Among 11 crystals of space group C2/m, we searched for one with a net spin moment per atom of 0.961 μB, within 0.060 μB, calculating one candidate at a time with VASP at the r2SCAN level. Structural relaxation preceded these calculations and was done with PBEsol.

Earlier calculations provide the density of states near the Fermi level for every candidate, as summarized below.

| candidate | DOS within 0.2 eV of the Fermi level (states/eV per atom) |
|---|---|
| Fe6Ru | 0.7 |
| AlFeBi2O6 | 0.3 |
| CrCo2CuO4 | 0.1 |
| V3Te4 | 0.5 |
| Sr2NbRuO6 | 0.3 |
| ScFeBi2O6 | 0.1 |
| Sr2HfRuO6 | 0.3 |
| Mn2CoIr | 1.1 |
| Nb2Co7 | 1.2 |
| CoCuAu2 | 0.5 |
| Ti3Cr2N5 | 0.3 |

The choice among the candidates is guided by earlier results for crystals of space group C2/m, in which a higher density of states near the Fermi level mostly came with a larger net spin moment per atom.

The search starts with ScFeBi2O6, which yields a net spin moment per atom of 0.491 μB.

The value lies below the target, and the next candidate, Sr2NbRuO6, has a higher density of states near the Fermi level of 0.3 states/eV per atom. It yields 0.100 μB.

Contrary to the rule of thumb, the result for Sr2NbRuO6 moved away from the target, which shows that the density of states near the Fermi level alone does not determine the outcome. Being too low, this led us to a candidate with a higher density of states near the Fermi level, namely Fe6Ru (0.7 states/eV per atom), for which the calculation gives 2.311 μB.

With the result above the target, we turned to V3Te4, whose density of states near the Fermi level of 0.5 states/eV per atom is lower, and found 0.959 μB.

As this value agrees with 0.961 μB within the tolerance, this is the crystal sought, and the search ends here.